A target formation energy among crystals of space group P2/m that contain phosphorus

Among 12 crystals of space group P2/m that contain phosphorus, we search for one with a formation energy of −0.543 eV/atom within 0.030 eV/atom, calculating each candidate separately with PBEsol in GPAW 26.7.0. The mean atomic mass is already known for each candidate and is listed in the table below.

| candidate | mean atomic mass (u) |
|---|---|
| NbAlP2Cl2 | 42 |
| FeNiP4 | 40 |
| Bi4P4Te3S3 | 103 |
| BaCaMg4P4 | 40 |
| BaSrP4O12 | 30 |
| LuScBiP | 115 |
| MnCoAs2P2 | 54 |
| SnPbPBr | 109 |
| NaLaMg4P4 | 38 |
| MnCoP4 | 40 |
| NaLaCd4P4 | 74 |
| CaZn2AsP | 55 |

The next candidate was chosen using a trend from earlier results for crystals of space group P2/m that contain phosphorus: a higher mean atomic mass mostly goes with a higher formation energy.

Starting with NaLaMg4P4, the calculated formation energy is −0.855 eV/atom. Since the value is too low, the next candidate is MnCoAs2P2, with a higher mean atomic mass of 54 u. Its result is −0.414 eV/atom. Too high, so a crystal with a lower mean atomic mass is tried: NbAlP2Cl2, at 42 u, which gives −0.525 eV/atom. This is within the tolerance, and the search ended after three runs with this crystal.